This memo describes a search for the biaxial strain in the (0001) plane at which Nb2Cr2SiC3 (P3m1) has an in-plane stress of 1.8 GPa, within 0.3 GPa. Each run is a calculation with PET-OMat-S in UPET. Calculations can be run only at the following settings: -1, -0.5, +0.5 and +1 %.

A first run at -1 % gives -3.2 GPa.

So far the result is too low. It is known that more stretching needs more tensile stress, and this points to +0.5 % as the next setting. That run gives 1.6 GPa. With 1.6 GPa at +0.5 %, the target of 1.8 GPa is met after two runs.